### Identification of a crystal with a target entropy at 298 K among crystals of space group I-4 that contain oxygen

Among 8 crystals of space group I-4 that contain oxygen, the one with an entropy at 298 K of 27.8 J/(K·mol of atoms), within 0.2 J/(K·mol of atoms), was sought. The entropy at 298 K was calculated for one candidate at a time at the PET-OMAD-S level with UPET.

The table below summarizes the mean atomic mass of the candidates, which was known prior to the search.

| candidate | mean atomic mass (u) |
|---|---|
| SnSiO4 | 35.13 |
| CdSO4 | 34.74 |
| WMoPb2O8 | 68.52 |
| Sr2WMoO8 | 48.59 |
| Ca2WMoO8 | 40.66 |
| BaSrMo2O8 | 45.40 |
| Ba2WMoO8 | 56.87 |
| BAsO4 | 24.95 |

Candidates were selected with the help of earlier results for crystals of space group I-4 that contain oxygen, which show that a higher mean atomic mass mostly coincides with a higher entropy at 298 K.

The calculation for BaSrMo2O8, chosen as the first candidate, yielded 24.4 J/(K·mol of atoms).

A crystal with a higher mean atomic mass was required, since the result was too low. For Ba2WMoO8, with 56.87 u, the calculation yielded 26.0 J/(K·mol of atoms).

This result is too low, so a crystal with a higher mean atomic mass was chosen next: WMoPb2O8, whose mean atomic mass is 68.52 u. It gave 27.7 J/(K·mol of atoms).

Agreement within the tolerance was thereby obtained, and the search among the crystals was ended after three runs.